Selection of a crystal with a given band gap from a set of crystals of three elements

Calculations with r2SCAN+rVV10 in the unnamed code are used to find, among 15 crystals of three elements, a crystal whose band gap equals 0.9 eV to within 0.1 eV. Only one candidate is calculated at a time.

The following table lists the formation energy of the candidates as determined in earlier calculations.

```json
[
  {"candidate": "Nb2V3Mo", "structure": "R-3m", "formation energy (eV/atom)": -0.10},
  {"candidate": "B6P5N", "structure": "P-62m", "formation energy (eV/atom)": -0.12},
  {"candidate": "SiPbSb2", "structure": "R3m", "formation energy (eV/atom)": 0.23},
  {"candidate": "SrTiO3", "structure": "cubic perovskite", "formation energy (eV/atom)": -3.53},
  {"candidate": "MgZnO2", "structure": "P-4m2", "formation energy (eV/atom)": -2.26},
  {"candidate": "TiSnTe4", "structure": "P3m1", "formation energy (eV/atom)": -0.45},
  {"candidate": "SiPbP2", "structure": "R3m", "formation energy (eV/atom)": 0.01},
  {"candidate": "Na2MoO4", "structure": "spinel", "formation energy (eV/atom)": -2.26},
  {"candidate": "Al4Ni3Pt", "structure": "Pm", "formation energy (eV/atom)": -0.68},
  {"candidate": "ZnMoO4", "structure": "C2/c", "formation energy (eV/atom)": -1.98},
  {"candidate": "Al3Ni4Ge", "structure": "Im-3m", "formation energy (eV/atom)": -0.53},
  {"candidate": "Li6MnCl8", "structure": "Fm-3m", "formation energy (eV/atom)": -2.04},
  {"candidate": "HfSnS4", "structure": "P2/m", "formation energy (eV/atom)": -1.18},
  {"candidate": "K2NiCl4", "structure": "P4/mmm", "formation energy (eV/atom)": -1.67},
  {"candidate": "Ta6AlNi", "structure": "Pm-3", "formation energy (eV/atom)": -0.08}
]
```

Candidates were chosen with reference to earlier results for crystals of three elements, which show that a higher formation energy mostly goes with a smaller band gap. For B6P5N, the first candidate, the band gap is calculated to be 0.5 eV. This result is too low, so a crystal with a lower formation energy is taken next: TiSnTe4, with a formation energy of -0.45 eV/atom. It gives 0.0 eV. For TiSnTe4, the deviation from the target increased rather than decreased, indicating that the formation energy does not fully account for the result. The search proceeds nonetheless. As the value falls short of the target, a candidate with a lower formation energy is chosen, namely HfSnS4 (-1.18 eV/atom), which yields 0.3 eV. A crystal with a lower formation energy is required because the result lies below the target. ZnMoO4, with a formation energy of -1.98 eV/atom, is calculated next and gives 3.0 eV. Based on a straight line through the last two values, the target lies at a formation energy of approximately -1.36 eV/atom. The closest candidate not yet calculated is K2NiCl4, at -1.67 eV/atom, and its result is 0.9 eV. This crystal is thus the one sought, and no further candidates were calculated. In total, five runs were made.